We wish to determine the strain along [0001] under uniaxial stress for which B2PN (P3m1) has a minimum direct gap of 1.158 eV, allowing a tolerance of 0.006 eV. Each trial is a calculation with GFN1-xTB, carried out in tblite. The admissible settings for a run are 0, +1, +2 and +3 %. No other values can be treated.

We begin at +2 %, which yields 1.090 eV. This value is too low. One run alone cannot show which way to go, so we next calculate at +1 %, with the result 1.146 eV. The change was in the right sense but too small. The next run is therefore made further on, at 0 %, and gives 1.178 eV. We conclude that the target of 1.158 eV cannot be met with the available settings. It falls between the results for 0 % and +1 %, neighbours in the list, and both miss the tolerance. The closest result, 1.146 eV, belongs to +1 %. A linear fit between the two points reaches the target at about +0.6 %.